We ask which of 10 crystals with the half-Heusler structure has a lattice parameter a of 5.91 Å, within 0.02 Å. The lattice parameter a is calculated with PET-OMat-S+D3(BJ) in UPET, one candidate at a time. Each candidate's mean atomic mass, known beforehand, appears in the table below.

| candidate | mean atomic mass (u) |
|---|---|
| NbRuP | 75.0 |
| LuNiSb | 118.5 |
| ZrNiSn | 89.5 |
| LiCdP | 50.1 |
| TiCoBi | 105.3 |
| HfPtGe | 148.7 |
| TiPdGe | 75.6 |
| LiMgP | 20.7 |
| LiTlC | 74.4 |
| LiInC | 44.6 |

The choice of candidates is guided by earlier results for crystals with the half-Heusler structure, in which a higher mean atomic mass usually came with a larger lattice parameter a. The search starts with LuNiSb, whose lattice parameter a is found to be 6.18 Å. Since the value is too high, we move to a crystal with a lower mean atomic mass, namely TiPdGe at 75.6 u. Its result is 5.89 Å. With TiPdGe at 5.89 Å, the target is met.